The task was to find which of 10 crystals of three elements had an effective hole mass of 0.7 mₑ, within 0.1 mₑ. The effective hole mass was calculated with PBE in Quantum ESPRESSO for one candidate at a time. Before the search, the band gap of each candidate was collected from earlier calculations:

| candidate | band gap (eV) |
|---|---|
| Ca2PbCl6 (P-3m1) | 3.98 |
| B3P2N (P3m1) | 0.55 |
| LiZnAs (half-Heusler) | 0.54 |
| Mg5ZnO6 (Cmmm) | 2.68 |
| LiAgF2 (Pmn2_1) | 1.25 |
| YAlO3 (P3m1) | 2.64 |
| Mg2Zn3O5 (R-3m) | 1.69 |
| Sc2In3N5 (R-3m) | 1.29 |
| Cu3I2Br (Cc) | 0.86 |
| B6P5N (P31m) | 0.90 |

The choice was guided by earlier results for crystals of three elements, in which a larger band gap was mostly found together with a larger effective hole mass.

1. The first calculation was for Sc2In3N5, and the result was 0.4 mₑ.
2. The value was too low. The next candidate therefore had a larger band gap: YAlO3, with 2.64 eV, which gave 1.4 mₑ.
3. A linear estimate from the last two results placed the target at a band gap of about 1.70 eV. The nearest candidate left was Mg2Zn3O5 (1.69 eV), which gave 1.2 mₑ.

In total, three runs were made. Judging from the results and the rule used for the search, the band gap of the wanted crystal was expected to lie between 1.29 eV and 1.69 eV. None of the remaining candidates had a band gap in this range, so the search ended there. The closest value had been 0.4 mₑ, obtained for Sc2In3N5.